Screening crystals that contain cadmium by formation energy

The aim is to find, among 16 crystals that contain cadmium, one with a formation energy of -1.1167 eV/atom ± 0.1000 eV/atom. Candidates are calculated one by one with MACE-MPA-0 in MACE. Earlier calculations provide the mean nearest-neighbour distance for all candidates. They are listed here.

```
candidate     structure  mean nearest-neighbour distance (Å)
MgZnCd2TeSe3         P1                                2.587
Nb2Cd3As4         P-43m                                2.603
Cd2Ni3Sn2          C2/m                                2.586
Ta2ZnCdO7          Imma                                2.041
CdSnO3              R3c                                2.106
MgCd4O5            R-3m                                2.320
AlCdNO           Pmc2_1                                1.929
MnCd          CsCl type                                2.840
CdO           rock salt                                2.387
Nb4AlCdC2         P-6m2                                2.388
Ca3Cd8            Im-3m                                3.088
MnCd2Cu          P4/mmm                                2.814
Cd4SeS3           P-43m                                2.596
Mg2CdAs2          P-4m2                                2.742
In2Cd3SiO8           Cm                                2.017
ZnAl4CdO8          C2/m                                1.888
```

Earlier data on crystals that contain cadmium show a trend. A larger mean nearest-neighbour distance mostly comes with a higher formation energy.

1. The first candidate is MgCd4O5. Its formation energy comes out at -1.4586 eV/atom.
2. Too low. Next is Nb4AlCdC2, whose mean nearest-neighbour distance is larger at 2.388 Å. The result is -0.4569 eV/atom.
3. Too high. Next is CdO, whose mean nearest-neighbour distance is smaller at 2.387 Å. The result is -1.1560 eV/atom.

This crystal matches the target. No further candidates are needed.